**Screening crystals of space group C2/m that contain nitrogen for a target effective hole mass**

The question here is which of 9 crystals of space group C2/m that contain nitrogen has an effective hole mass of 0.453 mₑ, to within 0.010 mₑ. I calculated the effective hole mass of the candidates one after another with mBJ, using VASP. I took the crystal structures from earlier relaxations performed with r2SCAN. The following table gives the previously calculated band gap for each candidate.

```
candidate      band gap (eV)
Y3Ga4N7                 2.60
Sc5AlN6                 1.17
Y2Sc2AlN5               1.23
Sc2AlGa2N5              2.19
La2Sc8AlInN12           1.58
NbNO                    2.23
Y6Sc4GaInN12            1.43
Sc4AlInN6               1.92
Sc2AlIn2N5              2.41
```

Earlier results for crystals of space group C2/m that contain nitrogen show that those with a larger band gap mostly have a larger effective hole mass. I used this trend to guide the choice of candidates. The first candidate was La2Sc8AlInN12, for which I obtained an effective hole mass of 0.624 mₑ. Since the result is above the target, the next candidate was Y2Sc2AlN5, with a smaller band gap of 1.23 eV. This gave 0.477 mₑ. Drawing a straight line through the two most recent points, I expect the target at a band gap of roughly 1.17 eV. I therefore calculated Sc5AlN6, whose band gap of 1.17 eV is the closest left, and obtained 0.447 mₑ. This matches the target of 0.453 mₑ within the tolerance, so the search ended here after three runs.